The Debye temperature of crystals of space group P3m1: a search for a wanted value

Which of these 12 crystals of space group P3m1 has a Debye temperature of 408.99 K, within 10.00 K? To find out, we calculate the Debye temperature candidate by candidate, with MACE-MPA-0 in MACE. The table below summarizes the mean nearest-neighbour distance of each candidate, taken from earlier calculations.

```
candidate    mean nearest-neighbour distance (Å)
CuAuSnBi                                   2.734
InNi2CuSb                                  2.533
NbSiC2                                     1.979
FeCo2Ni                                    2.488
V3Al2MoN2                                  2.185
Ga2BP3                                     2.180
Co2PtRh                                    2.566
CoPdPt                                     2.625
Co5CuAg6                                   2.631
TiCo6Si3Ge3                                2.392
GaIn5SbAs5                                 2.649
Al2Ga4PN5                                  1.966
```

Earlier results for crystals of space group P3m1 show that those with a larger mean nearest-neighbour distance mostly have a lower Debye temperature. We use this to guide the choice of candidates.

We start the search with CoPdPt and obtain 328.73 K. We are below the target, and a crystal with a smaller mean nearest-neighbour distance comes next: FeCo2Ni, at 2.488 Å. Its result is 415.61 K. That matches the target of 408.99 K, so this is the crystal we wanted, and the search is complete after two runs.